**Search over pressure for a target minimum direct gap in GaCuO2 (R-3m)**

At which pressure does the minimum direct gap of GaCuO2 (R-3m) come to 1.94 eV, to within 0.01 eV? Calculations with PBEsol in VASP are used to answer this. Calculations are available only at the following settings: 0, 2.5, 5 and 10 GPa.

A first calculation at 0 GPa returns 1.65 eV. At the extreme setting used first, the value was too low. This leaves only the settings on one side to be tried. The run at 5 GPa gives 1.80 eV. A straight line through the last two runs reaches the target at about 9.7 GPa. The nearest available setting is 10 GPa, which gives 1.94 eV. This value meets the target of 1.94 eV within the tolerance, which concludes the search.